The aim is to find the thickness of a hydrogen-capped film with (10-10) faces at which the minimum direct gap of SiC (wurtzite) reaches 3.66 eV, within 0.03 eV. Calculations with r2SCAN in GPAW are used. Calculations are available only at 5.3, 8, 10.7 and 13.3 Å.

A first run at 10.7 Å gives 3.52 eV. Too low, and the direction is not yet known. A probe at 5.3 Å gives 4.02 eV. Between 5.3 Å and 10.7 Å the target is crossed, so 8 Å comes next and yields 3.67 eV. The run at 8 Å gives 3.67 eV and meets the target of 3.66 eV, after three runs.

The runs described above are collected below in the order performed.

| thickness (Å) | minimum direct gap (eV) |
|---|---|
| 10.7 | 3.52 |
| 5.3 | 4.02 |
| 8 | 3.67 |